To find at which thickness of a film with (101) faces the surface energy of WGe2 (I4/mmm) comes to 1.511 J/m², within 0.003 J/m², we ran calculations with r2SCAN in VASP. Calculations can be run only at the following settings: 6.1, 9.2, 12.3 and 15.3 Å.

At 12.3 Å, the first calculation gives 1.518 J/m².

The value is above the target. With only one run it is not yet clear which direction lowers it, so the next run is at 9.2 Å, which gives 1.535 J/m².

The value moved away from the target, so the search continues on the other side, at 15.3 Å. It gives 1.511 J/m².

That is within the accepted range of the target, so the search finishes here.

The table below lists every run described above, in the order in which they were carried out.

| thickness (Å) | surface energy (J/m²) |
|---|---|
| 12.3 | 1.518 |
| 9.2 | 1.535 |
| 15.3 | 1.511 |